Search for a target minimum direct gap among crystals of space group Cm

Calculations with LDA in SIESTA are used to identify, among 13 crystals of space group Cm, a crystal with a minimum direct gap of 1.10 eV, within 0.05 eV. Candidates are taken one at a time.

For each candidate, the volume per atom has been determined in earlier calculations:

| candidate | volume per atom (Å³) |
|---|---|
| GaIn3Te2Se2 | 30.4 |
| Al3Se2S | 23.1 |
| In3Se2S | 27.2 |
| Ga3AlAs4 | 22.5 |
| Al4B3P7 | 16.1 |
| Zn3Cd3Te5S | 28.7 |
| ZnHgS2 | 21.7 |
| CdPbSe2 | 24.9 |
| W4Se7S | 19.3 |
| Ga2In2SeS3 | 23.9 |
| AlGa3As2P2 | 21.3 |
| Ga3Se2S | 22.8 |
| Sc3AlB2N6 | 11.7 |

For crystals of space group Cm, a larger volume per atom has in earlier results usually been accompanied by a smaller minimum direct gap. The next candidate was selected accordingly.

1. In3Se2S is calculated first and gives 0.32 eV.
2. The value falls short of the target. The next candidate therefore has a smaller volume per atom: W4Se7S, at 19.3 Å³, which gives 1.24 eV.
3. From the last two results, a linear estimate gives a volume per atom of roughly 20.5 Å³. The nearest remaining candidate, AlGa3As2P2, has 21.3 Å³ and gives 1.28 eV.
4. For AlGa3As2P2, the value departs from the target against the expected trend. This shows that other factors besides the volume per atom play a part. The search continues. Since the result is too high, Al3Se2S is chosen next for its larger volume per atom of 23.1 Å³. Its calculated value is 1.45 eV.
5. The calculation for Al3Se2S moved the result away from the target, in contradiction to the rule of thumb. The volume per atom alone does not decide the outcome, and further candidates are calculated. To lower the result, a candidate with a larger volume per atom is selected: CdPbSe2 (24.9 Å³), giving 1.09 eV.

This crystal is therefore the one sought.